# Searching crystals of space group P-3m1 for a given refractive index

This section searches 10 crystals of space group P-3m1 for a refractive index of 2.91, with a tolerance of 0.05. We compute the refractive index of one candidate after another with r2SCAN in the unnamed code.

The table below lists the minimum direct gap for every candidate, taken from earlier calculations.

```
candidate   minimum direct gap (eV)
Ba3SrNb2O9                      3.5
K3I2Cl                          4.5
MgHfIn2O6                       1.9
MgBe2P2                         3.1
Y2S3                            2.5
Ba3MgNb2O9                      3.5
Y2O3                            5.2
K3NaSe2O8                       4.7
ScInW2O8                        3.6
YIn2N3                          1.4
```

The choice of the next candidate follows a trend seen in earlier results for crystals of space group P-3m1: a larger minimum direct gap mostly comes with a lower refractive index. We take K3NaSe2O8 first and obtain a refractive index of 1.56. Since the result falls short of the target, the next candidate has a smaller minimum direct gap. We take YIn2N3 (1.4 eV) and find 2.90. This crystal matches the target 2.91 and ends the search after two runs.